# Finding the biaxial strain in the (010) plane at which Sc4AlN5 (C2/m) reaches a chosen density

The task in this exercise is to find the biaxial strain in the (010) plane that brings the density of Sc4AlN5 (C2/m) to 4.06 g/cm³, to within 0.01 g/cm³, using PBE as implemented in VASP 6.6.1. Calculations are available only at the following settings: -2, -1, 0, +1 and +2 %.

The first run, at -1 %, gives 4.26 g/cm³.

Physics tells us that stretching a crystal usually lowers its density. With the current value too high, the search moves to +1 %, which gives 4.13 g/cm³.

A straight line through the last two runs reaches the target at about +2.1 %. The nearest available setting is +2 %, which gives 4.06 g/cm³.

That value lies close enough to the target of 4.06 g/cm³, and the search stops after three runs.